To find the biaxial strain in the (001) plane at which MnFeCoNi5 (Pmm2) had a maximum atomic spin moment of 3.045 μB, within 0.004 μB, a series of PBE calculations was run in SIESTA. Before these calculations, the structures had been relaxed using PBEsol. The calculations were restricted to the settings 0, +1.2, +2.4 and +3.6 %, and no other values were accessible.

Starting at +3.6 %, the first result was 3.099 μB. Since the first run was at the limit of the range and gave too high a value, every remaining candidate lay on one side of it. The following run used +1.2 % and returned 3.045 μB. This was within the tolerance, and the search ended there.